# Setting the band gap of W3MoS8 (P-6m2) by varying the biaxial strain in the (0001) plane

At which biaxial strain in the (0001) plane does the band gap of W3MoS8 (P-6m2) come to 0.863 eV, within 0.007 eV? This question is answered here with PBE+D3(BJ) calculations in VASP. Only the settings -4.5, -3, -1.5 and 0 % were available for the runs.

At 0 %, the first calculation gives 0.833 eV. A value below the target was obtained in the first run, which used a setting at one end of the range. The search is therefore continued on the one remaining side, with −3 %. The result is 0.911 eV. Drawing a straight line through the last two results, the target would be reached at about −1.2 %. The closest setting available is −1.5 %, and it gives 0.866 eV. That is within the tolerance, so this run concluded the search.